## Going through crystals that contain ruthenium to hit a chosen mean nearest-neighbour distance

The question is which of 14 crystals that contain ruthenium reaches a mean nearest-neighbour distance of 2.58 Å, give or take 0.03 Å. Each candidate gets its own WC calculation in Quantum ESPRESSO 7.5. The table below gives the mean atomic mass for all candidates, known in advance.

| candidate | structure | mean atomic mass (u) |
|---|---|---|
| NiPtRu2 | P3m1 | 114 |
| CoNiPtRu | Pmmm | 103 |
| TaRuC2 | P-6 | 77 |
| TaAlRu2 | Heusler | 103 |
| MnCoRuSi | F-43m | 61 |
| RuSi2 | fluorite | 52 |
| RuSi | zinc blende | 65 |
| RuN | zinc blende | 58 |
| MnCoNiRu | Pmmm | 68 |
| RuSi | P2_13 | 65 |
| TaRu3 | Cu3Au type | 121 |
| RuMoN2 | R-3m | 56 |
| ScRu | CsCl type | 73 |
| PtRu7 | P-6m2 | 113 |

So to pick the next candidate, we lean on what earlier results show for crystals that contain ruthenium: those with a higher mean atomic mass mostly have a larger mean nearest-neighbour distance.

Starting with TaRu3, the result is 2.73 Å. Since the result is above the target, we pick CoNiPtRu with its lower mean atomic mass of 103 u. That gives 2.57 Å. That's within the tolerance of the target, so we have found our crystal.